The question was at which share of Se replaced by S the effective hole mass of ZnIn2Se4 (P-42m) reaches 0.471 mₑ, to within 0.008 mₑ. I've tried to answer it with HSE06 calculations in VASP. The calculations can only be run at 0, 25, 50, 75 and 100 %.

A first calculation at 25 % came out at 0.388 mₑ. That is below the target. To see which way the value moves, a second run was needed, and at 75 % it gave 0.469 mₑ. That falls within the tolerance, so no further runs were needed.